# A search through crystals that contain carbon for a given density

Calculations with LDA in SIESTA, one candidate at a time, are used to find which of 17 crystals that contain carbon has a density of 7.674 g/cm³, allowing 0.400 g/cm³.

For every candidate, the mean atomic mass is known in advance and given in the following table.

| candidate | structure | mean atomic mass (u) |
|---|---|---|
| ZrTiMoC | P-6m2 | 61.76 |
| HfSiC2 | P6_3mc | 57.65 |
| Si9C | I-4m2 | 26.48 |
| Hf2CN | P-6m2 | 95.75 |
| Ge2Pb5C3 | R3m | 121.73 |
| Hf2CO | R-3m | 96.25 |
| GePb2C | R3m | 124.76 |
| HfSi3C4 | P3m1 | 38.85 |
| Mo3P2C | R32 | 60.30 |
| ZrNb5CN5 | P3m1 | 53.15 |
| Ta2Nb2MoC5 | R-3m | 70.37 |
| Hf3TiC4 | Cmmm | 78.92 |
| Si4GeC | C222_1 | 32.83 |
| KAlC2O6 | R-3 | 18.61 |
| Si8Ge2SnC | C2 | 41.72 |
| CaCN2 | P6_3/mmc | 20.03 |
| Si2C | I4_1/amd | 22.73 |

Past results for crystals that contain carbon suggest that a higher mean atomic mass mostly comes with a higher density. The search leans on that tendency when picking candidates.

1. First in line is HfSi3C4, with a calculated density of 5.601 g/cm³.
2. Being too low, the result points towards a higher mean atomic mass, so HfSiC2 is tried next. Its mean atomic mass is 57.65 u, and it yields 7.479 g/cm³.

At 7.479 g/cm³, HfSiC2 hits the target, and it took two runs to find it.